The shear modulus of crystals that contain gallium compared with a target value

Among 12 crystals that contain gallium, a crystal with a shear modulus of 98.4 GPa, within 3.0 GPa, is sought. Calculations with PET-OMAD-S in UPET are carried out for one candidate after another.

For each candidate, the mean nearest-neighbour distance had already been calculated. These values are collected in the table below.

```
candidate              mean nearest-neighbour distance (Å)
Ga5As2PN2 (R3m)                                     2.1507
Ba2TaGaO6 (P4/mmm)                                  2.1365
GaIn2N3 (P-3m1)                                     2.2349
Al3GaIn5Sb3As6 (P31m)                               2.5735
Ga4Sb2AsP (R3m)                                     2.4776
AlGaCu10Hg4 (Cmmm)                                  2.5517
GaBi (zinc blende)                                  2.7393
Al3Ga2AsP4 (R3m)                                    2.3699
Al2Ga2P3N (Amm2)                                    2.1384
AlGaIn8As4P6 (P1)                                   2.4994
Sc6AlGaN8 (C2)                                      2.1660
AlGaIn2AsP3 (Cm)                                    2.4172
```

The choice was guided by earlier results for crystals that contain gallium, in which the shear modulus is mostly lower where the mean nearest-neighbour distance is larger.

1. The search begins with Al3Ga2AsP4, which gives 41.6 GPa.
2. Since the value is too low, a candidate with a smaller mean nearest-neighbour distance is chosen. Ba2TaGaO6 (2.1365 Å) gives 97.0 GPa.

The target of 98.4 GPa is matched within the tolerance by this crystal, and the search was closed after two runs.